The runs below seek the share of Zr replaced by Hf at which Zr3Ti4NbSi8 (Pmm2) has a lattice parameter a of 3.6926 Å, within 0.0009 Å. All of them were carried out with PET-OMat-S in UPET. The settings available for runs are 0, 33.3, 66.7 and 100 %, and each run uses exactly one of them.

Starting at 0 %, the value obtained is 3.7088 Å. The search began at one end of the settings, where the result turned out too high. Only one direction was left open after that, and the following run, at 66.7 %, gave 3.6924 Å. This meets the target of 3.6926 Å within the tolerance, and the search stopped after two runs in total.